Among 11 films with (11-20) faces, a crystal is sought whose surface energy is 1.443 J/m², to within 0.040 J/m². For this purpose the surface energy is calculated candidate by candidate with EAM using LAMMPS 22 Jul 2025.

The table below lists the mean nearest-neighbour distance of the candidates, as obtained in earlier calculations.

```
candidate        crystal structure   film  mean nearest-neighbour distance (Å)
AlNi(11-20)                   R-3m  9.5 Å                               2.4684
Al2CuAg(11-20)                 R3m  4.3 Å                               2.6549
NiAg(11-20)                WC type  6.7 Å                               2.5434
Ag(11-20)                     R-3m  5.7 Å                               2.7931
TiAl4(11-20)                  R-3m  7.3 Å                               2.7165
CoCuAg(11-20)                 P3m1  4.0 Å                               2.5061
Ni4PdPt2(11-20)                R3m  4.0 Å                               2.5050
FePd(11-20)                   R-3m  6.7 Å                               2.5790
FeCo2Ni4(11-20)               R-3m  6.1 Å                               2.4662
AgAu2Pd(11-20)               P-6m2  5.8 Å                               2.6978
Al5Ni2(11-20)                 R-3m  5.6 Å                               2.5098
```

Among films with (11-20) faces, earlier results indicate that the surface energy is mostly lower where the mean nearest-neighbour distance is larger. The candidates are selected with this in mind.

A value of 1.818 J/m² results for FePd(11-20), the first candidate.

Since the value exceeds the target, a candidate with a larger mean nearest-neighbour distance is chosen, namely AgAu2Pd(11-20) (2.6978 Å). The calculation yields 1.256 J/m².

If the last two results are joined by a straight line, the target corresponds to a mean nearest-neighbour distance of about 2.6583 Å. Among the remaining crystals, Al2CuAg(11-20), at 2.6549 Å, lies nearest. It yields 1.286 J/m².

It is expected, on the evidence of the completed runs and of the search rule, that the wanted crystal has a mean nearest-neighbour distance between 2.5790 Å and 2.6549 Å. No untried candidate is found in this interval, so the search ends here. Of the crystals computed, Al2CuAg(11-20) came closest, with 1.286 J/m².